Sought is the biaxial strain in the (001) plane that brings the density of Ga2S3 (Cc) to 3.42 g/cm³, to within 0.01 g/cm³, as calculated with r2SCAN in the unnamed code. At settings other than -1.2, 0, +1.2 and +2.4 %, no runs are possible.

At 0 %, the first run gives 3.56 g/cm³. The value so far is too high. Since stretching a crystal usually lowers its density, the next setting is +1.2 %, which gives 3.49 g/cm³. From the last two runs, a linear estimate gives about +2.4 %. Of the settings available, +2.4 % is nearest: 3.43 g/cm³. That result is close enough to the target of 3.42 g/cm³, and the search stops after three runs.

Each run mentioned above appears in the following table, in the order it was made.

```
strain (%)	density (g/cm³)
0	3.56
1.2	3.49
2.4	3.43
```